Adjusting biaxial strain in the (001) plane to reach a target minimum direct gap for SiGe3 (P-4m2)

Search over biaxial strain in the (001) plane for SiGe3 (P-4m2): the minimum direct gap should come to 0.47 eV within 0.01 eV. Calculations: PBE, FLEUR. The calculations used structures previously relaxed with r2SCAN. Runs are limited to -3, -1.5, 0 and +1.5 %.

First run at -3 %: 0.74 eV. The first run used a setting at one end of the available range, and its value came out too high. Only settings on one side remain, so the next run uses 0 %. It gives 0.66 eV. The last step moved toward the target but fell short, so +1.5 % is next. It gives 0.47 eV. That is near enough to 0.47 eV, so the search ends after three runs.